# A screen of crystals of space group P3m1 for a chosen isotopically pure lattice thermal conductivity at 300 K

We sought, among 11 crystals of space group P3m1, one with an isotopically pure lattice thermal conductivity at 300 K of 22 W/(m K), within 4 W/(m K). The isotopically pure lattice thermal conductivity at 300 K was calculated for one candidate at a time, using PET-OMAD-S+D3(BJ) in UPET 0.3.1.

The mean atomic mass of each candidate is already known and listed below.

```
candidate,mean atomic mass (u)
AlGaIn4N6,53
Al2GaN3,28
GaAlP2,40
AlGaIn4As6,84
Zn3SeS2,57
ScAl2N3,23
MgCdS2,50
Al2GaP3,36
MgZnHgS3,64
Al2InN3,35
AlGaIn4P6,62
```

Among crystals of space group P3m1, a higher mean atomic mass has mostly gone with a lower isotopically pure lattice thermal conductivity at 300 K in earlier results. The search was guided by this relation.

Starting with Al2GaN3, we obtain an isotopically pure lattice thermal conductivity at 300 K of 150 W/(m K). With the value above the target, we turned to AlGaIn4As6, whose mean atomic mass is higher at 84 u, giving 10 W/(m K). With the value below the target, we turned to MgZnHgS3, whose mean atomic mass is lower at 64 u, giving 2 W/(m K). The result for MgZnHgS3 moved away from the target, contrary to the rule of thumb, so the mean atomic mass is evidently not the only factor. The search continues. Next, Zn3SeS2 was chosen for its lower mean atomic mass of 57 u, since the previous value was too low. It yields 20 W/(m K). This value for Zn3SeS2, 20 W/(m K), meets the target, completing the search.